The question is at which share of N replaced by P the lattice parameter c of WN (WC type) reaches 3.111 Å, within 0.010 Å. We answer it with SevenNet-l3i5 calculations in SevenNet. For this question, the choice is limited to 0, 33.3, 66.7, 83.3 and 100 %, since those are the only settings at which runs are possible.

A first calculation at 83.3 % returns 3.160 Å.

That is too high, and a single run does not tell us which way to move. A second run at 66.7 % gives 3.105 Å.

This falls inside the tolerance, so no further runs are needed. In total the search took two runs.